Our question is simple to state: what biaxial strain in the (0001) plane brings the density of Ge2SiN4 (R3m) to 5.80 g/cm³, to within 0.01 g/cm³? Calculations with PBE in VASP will tell us. Runs are available at -1.5, -0.75, 0, +0.75 and +1.5 % and at no other settings.

We start at −0.75 % and get 5.73 g/cm³.

The result is too low, and stretching a crystal usually lowers its density. Following that, we choose −1.5 % for the next run and obtain 5.80 g/cm³. This result is close enough to the target, so the search stops after two runs.